We want a crystal with a volume per atom of 31.8 Å³, within 0.9 Å³, from a list of 10 crystals that contain strontium. Method: PBE+rVV10L, program: VASP, one candidate per run.

For guidance, the mean atomic mass of each candidate, already known:

```
candidate          structure  mean atomic mass (u)
SrTe               rock salt                 107.6
BaSrZr2Te6             P-6m2                 117.3
SrTiO3      cubic perovskite                  36.7
SrTlHg2              Heusler                 173.3
SrZn2As2               P-3m1                  73.6
SrTiO3                  P4mm                  36.7
SrZn2N2                P-3m1                  49.3
Sr2TiSnO6             P4/mmm                  43.8
Sr5AlCd4              P4/mmm                  91.5
Sr2TiPbO6               P4mm                  52.6
```

For crystals that contain strontium, past results show mean atomic mass and volume per atom mostly rising together: a higher mean atomic mass, a larger volume per atom. That steers the search.

We started with SrZn2As2. Its volume per atom comes out at 22.7 Å³.

Too low, so we chose BaSrZr2Te6, with a higher mean atomic mass of 117.3 u. It gives 33.6 Å³.

The linear estimate points to a mean atomic mass of about 110.1 u. Closest among the rest is SrTe, with 107.6 u. Result: 37.2 Å³.

The result for SrTe goes against the guide, so there is more at play than mean atomic mass. We keep going. Since the value exceeds the target, the next candidate is Sr5AlCd4, whose mean atomic mass is lower at 91.5 u. Its result is 32.3 Å³.

That settles it: this is the crystal we were looking for.